This work finds, by PBEsol calculations with SIESTA 5.4.2, the strain along [111] under uniaxial stress for which the volume per atom of K3AuO (Pm-3m) equals 28.05 Å³ to within 0.01 Å³. We considered exclusively the values 0, +0.8, +1.6 and +2.4 %.

Starting from 0 %, the result is 27.89 Å³.
Physical reasoning sets the next step: stretching a crystal usually gives it more volume. As the value is too low, the search continues at +0.8 % and obtains 27.98 Å³.
Next comes +1.6 %, the setting closest to the linear estimate of about +1.42 %. It gives 28.05 Å³.
This value is within the tolerance, and the search stops here after three runs.